## Target minimum direct gap within crystals that contain gallium

Which of 8 crystals that contain gallium has a minimum direct gap of 1.89 eV, within 0.04 eV? The minimum direct gap is calculated with HSEsol in the unnamed plane-wave code, one candidate at a time. The geometries come from an earlier relaxation with PBE+D3(BJ). Each candidate's mean atomic mass is known beforehand, as listed below.

```
candidate    structure  mean atomic mass (u)
Ga3InSe4          P3m1                  80.0
Ga3Tl3TeSe5         Cm                 112.1
Ga3InS4           P3m1                  56.5
Ga2SeS           P-6m2                  62.6
Ga8Te2Se3S3       P3m1                  71.6
GaCuCl4           P2/m                  45.8
Ga3In3TeSe5         Cm                  89.7
ZnGa2S4           R-3m                  47.6
```

The choice is guided by earlier results for crystals that contain gallium: where the mean atomic mass is higher, the minimum direct gap is mostly smaller.

Calculated first, Ga8Te2Se3S3 has a minimum direct gap of 1.24 eV. Too low, so next is ZnGa2S4, with its lower mean atomic mass (47.6 u). It comes out at 2.19 eV. On a straight line through the last two points, the target lies near a mean atomic mass of 55.2 u. Ga3InS4 (56.5 u) is nearest and yields 2.04 eV. The last two results, on a straight line, call for a mean atomic mass near 65.4 u. Ga2SeS comes closest with 62.6 u and gives 1.90 eV. This is the crystal the search was for, and no further candidate is checked.